We are given 13 crystals that contain oxygen and need one with a mean nearest-neighbour distance of 2.08 Å, to within 0.01 Å. Candidates are calculated one by one using r2SCAN in the unnamed plane-wave code. The candidates, with their known mean atomic mass, are:

```
candidate	structure	mean atomic mass (u)
Ba3SrNb2O9	P-3m1	55
MgHgO2	P3m1	64
CdGeO3	R-3	47
Ti2N2O	I4/mmm	28
MnO2	P4_2nm	29
HfWO5	Pmc2_1	63
Ba2RuPbO6	P4/mmm	68
ZrHf3O8	I-42m	63
LuScO3	I4/mcm	54
CaFe2Si4O12	C2	24
WO	Pm-3m	100
RbCeSeO	Pmm2	80
BaTi2SnO7	Imma	42
```

Here we rely on earlier results for crystals that contain oxygen, in which a higher mean atomic mass mostly goes together with a larger mean nearest-neighbour distance. We begin with Ba3SrNb2O9 and obtain 2.17 Å. Too high, then. Next is CdGeO3, whose mean atomic mass of 47 u is lower, and it yields 1.95 Å. A straight line through the last two results puts the target at a mean atomic mass of about 52 u. Of the remaining candidates, LuScO3 (54 u) comes nearest and gives 2.08 Å. That result matches the target of 2.08 Å, and the search stops after three runs.